## Selecting from crystals that contain nitrogen by their formation energies

Among 14 crystals that contain nitrogen, we look for one whose formation energy comes to -1.27 eV/atom, allowing 0.10 eV/atom. The formation energy is obtained with r2SCAN+D3(BJ)-ATM in the unnamed code, candidate by candidate.

Each candidate has a mean nearest-neighbour distance known from earlier calculations. These values appear in the following table.

```
candidate        structure  mean nearest-neighbour distance (Å)
H4C9N2O               C2/m                                 1.20
NbMo3N4             P4/mmm                                 2.15
YGa6InN8              C2/m                                 2.07
AlGaB10As2N10           P1                                 1.53
CaAlNO              Pmc2_1                                 1.93
Sc3AlN4               R-3m                                 2.18
ZrNbCN                P4mm                                 2.24
YSc4N5                I4/m                                 2.22
Ag2AsPN4               I-4                                 1.84
Y2ScInN4              C2/m                                 2.33
Ba6NO3F2              C2/m                                 2.72
Sc3Al3GaIn4BN12         P3                                 1.91
ZnGeN2               P-6m2                                 1.86
In5BN6                P31m                                 1.91
```

Among crystals that contain nitrogen, a larger mean nearest-neighbour distance has mostly gone together with a lower formation energy in earlier results, and the search makes use of this.

The first candidate is H4C9N2O, whose formation energy comes out at -0.07 eV/atom. This is too high, so a crystal with a larger mean nearest-neighbour distance comes next: AlGaB10As2N10, with 1.53 Å. It gives -0.96 eV/atom. With the last value too high, Ag2AsPN4 is taken next, as its mean nearest-neighbour distance (1.84 Å) is larger. The calculation yields 0.14 eV/atom. The step to Ag2AsPN4 did not bring the value closer to the target, despite the rule of thumb. Evidently the mean nearest-neighbour distance is not the only factor, and the search proceeds. Being too high, the value points to a larger mean nearest-neighbour distance. Accordingly, Y2ScInN4 (2.33 Å) is calculated next, giving -1.54 eV/atom. A straight line through the last two results puts the target at a mean nearest-neighbour distance of about 2.25 Å. Of the crystals left, ZrNbCN comes nearest, at 2.24 Å, and gives -1.23 eV/atom. This crystal is the one sought, and the search ends after five runs.